At which strain along [0001] under uniaxial stress does the effective hole mass of NiPtO4 (P-3m1) come to 2.01 mₑ, within 0.01 mₑ? Calculations with HSE06 in the unnamed plane-wave code answer this. The crystal structures had been relaxed with r2SCAN+rVV10 before these calculations were run. Calculations can be run only at the following settings: -3, -2, -1 and 0 %.

Starting at −2 %, the calculation gives 2.06 mₑ. The value is above the target. With only one run it is not yet clear which direction lowers it, so the next run is at −1 %, which gives 2.11 mₑ.

From the last two runs, a linear estimate places the target near −3.0 %. The run at −3 %, the nearest available setting, gives 2.01 mₑ. This meets the tolerance, and no further runs are needed.